Finding the biaxial strain in its plane that gives Ge2SeS (single layer) a prescribed minimum direct gap

The question to be answered is at which biaxial strain in its plane the minimum direct gap of Ge2SeS (single layer) reaches 1.57 eV, within 0.02 eV. It is answered by calculations with HSEsol in VASP. The geometries were taken from an earlier relaxation carried out with PBEsol. The settings at which a calculation may be performed are restricted to 0, +1, +2 and +4 %.

A starting value of 1.48 eV is obtained at 0 %. The first run is made at an extreme setting and yields a value that is too low. The remaining settings all lie on one side of it, so +1 % is chosen next. The result is 1.56 eV. Since this lies within the tolerance, no further run is needed.